The task is to find the biaxial strain in the (110) plane at which KCl (rock salt) has a mean nearest-neighbour distance of 3.175 Å, allowing a deviation of 0.002 Å. To do so, we perform calculations with AM05 in VASP. The calculations can be carried out only at the following settings: -2, -1, 0, +1 and +2 %.

To begin with, we try +2 %, and the result is 3.186 Å.

The value so far is too high. We know that stretching a crystal usually moves its atoms apart, so the next setting to try is 0 %. It gives 3.176 Å. This lies within the tolerance, and we stop the search at this point.